Screening crystals of space group Pm-3m for a given degree of spin polarisation near the Fermi level

Here is how I searched 8 crystals of space group Pm-3m for a degree of spin polarisation near the Fermi level of 41 %, to within 1 %. Each candidate was calculated separately with PBEsol in SIESTA.

The mean atomic mass is already known for every candidate, and I list it below.

```
candidate  mean atomic mass (u)
Cr4C3N                       32
Mn3ZnN                       49
Co3SnC                       62
ZnCo3C                       51
V3CdN                        56
Mn3AlC                       41
Mn3PdN                       57
TiCr3N4                      32
```

I chose with one rule in mind: for crystals of space group Pm-3m, earlier results show the mean atomic mass and the degree of spin polarisation near the Fermi level mostly move in opposite directions, so a higher mean atomic mass points to a lower degree of spin polarisation near the Fermi level.

The first crystal I calculated was Mn3PdN, which gave 20 %. That was too low. I tried Mn3AlC next, with a mean atomic mass of 41 u, which is lower, and found 39 %. As the last result was too low, the search moved to a lower mean atomic mass and took Cr4C3N (32 u), giving 41 %. So this is the crystal I was looking for, and I stopped after three runs.